Among 9 crystals that contain molybdenum, we look for one with an elastic constant C13 of 162.7 GPa within 6.0 GPa. r2SCAN calculations in VASP handle one candidate after the other. The table below shows the volume per atom of each candidate, as found in earlier calculations.

| candidate | volume per atom (Å³) |
|---|---|
| MoSeO (P4/nmm) | 15.62 |
| MoP (WC type) | 14.42 |
| ZrMoC2 (P4/mmm) | 11.58 |
| MoB2 (P6/mmm) | 8.75 |
| TaMoN2 (P-6m2) | 10.49 |
| MoB3 (R-3m) | 9.16 |
| MoC (WC type) | 10.38 |
| MoO3 (P4/nmm) | 14.17 |
| ZrMoCN (P4/mmm) | 11.32 |

For crystals that contain molybdenum, earlier results link a larger volume per atom to a lower elastic constant C13 in most cases, and the choice of the next candidate follows this trend.

1. MoP comes first and gives an elastic constant C13 of 152.6 GPa.
2. The result falls short of the target. We pick MoO3, with a smaller volume per atom of 14.17 Å³, and obtain 60.5 GPa.
3. With MoO3, the value moves away from the target, which shows that the volume per atom is not the only factor at work. To raise the value, the next candidate is MoC, with a smaller volume per atom of 10.38 Å³. It gives 163.2 GPa.

This crystal reaches the target of 162.7 GPa within the tolerance, and the search stops.